Among 13 crystals that contain strontium, one with a density of 6.120 g/cm³, within 0.200 g/cm³, is sought. Calculations use PET-MAD-S 1.6 in UPET, for one candidate at a time. The known mean atomic mass of the candidates is as follows.

| candidate | structure | mean atomic mass (u) |
|---|---|---|
| Ba2SrSeO6 | R-3 | 54 |
| SrZrN2 | R-3m | 52 |
| Sr2CaF6 | Immm | 37 |
| SrCa2Ti3O9 | Amm2 | 30 |
| SrCaF4 | P4/mmm | 34 |
| Ba2SrCdSiGe4 | Cm | 88 |
| SrHfN2 | R-3m | 74 |
| SrCu4TeC | R3m | 69 |
| SrHfBi2Sb4 | P4/mmm | 146 |
| SrCaMg4 | P6_3mc | 37 |
| Sr3CdF8 | C2/m | 44 |
| SrLaBi | Imm2 | 145 |
| SrIn2SbP | P6_3mc | 94 |

Earlier results for crystals that contain strontium show that those with a higher mean atomic mass mostly have a higher density. This guides the choice of candidate. First comes SrZrN2. Its result is 5.905 g/cm³. Since the result is too low, Ba2SrSeO6 comes next. Its mean atomic mass of 54 u is higher. The calculation gives 6.083 g/cm³. With 6.083 g/cm³, Ba2SrSeO6 meets the target. The search ends after two runs.